At which pressure does the mean nearest-neighbour distance of NaTaN2 (R-3m) hit 2.179 Å, within 0.002 Å? We find out by running SCAN calculations in VASP 6.6.1. The choice is restricted to the settings we can actually run, which are 0, 2.5, 5, 7.5 and 10 GPa.

Our first run is at 10 GPa. It comes out at 2.162 Å.

So far the result is too low. We know that pressure usually brings the atoms closer together, so that points to 5 GPa as the next setting. It gives 2.178 Å.

The search ends here, since this is within the tolerance. Total: two runs.